### Finding a suitable Fermi velocity among crystals of space group I4/mmm

The task was to find which of 10 crystals of space group I4/mmm had a Fermi velocity of 6.79 ×10⁵ m/s, within 0.10 ×10⁵ m/s. The Fermi velocity was calculated with PBEsol in Elk 10.4.9 for one candidate at a time. The crystal structures used here had been relaxed beforehand with r2SCAN.

The known mean atomic mass of the candidates is listed in the next table.

```
candidate  mean atomic mass (u)
NbPd3                    103.04
NbSi2                     49.69
CoGe2                     68.06
TaAl3                     65.47
TiGa2                     62.44
PtGe2                    113.45
Sn                       118.71
TiIn2                     92.50
TiH2                      16.63
TiAl2                     33.94
```

Among crystals of space group I4/mmm, a higher mean atomic mass had mostly come with a higher Fermi velocity in earlier results, so this trend was followed when picking candidates. The first candidate was NbPd3, with a calculated Fermi velocity of 4.52 ×10⁵ m/s. Since the result was below the target, I moved to a higher mean atomic mass and took Sn (118.71 u). This gave 15.14 ×10⁵ m/s. A straight line through the last two results put the target at a mean atomic mass of about 106.39 u. Of the remaining candidates, PtGe2 came closest, with 113.45 u, and it gave 6.82 ×10⁵ m/s. This matched the target of 6.79 ×10⁵ m/s, and the search was stopped.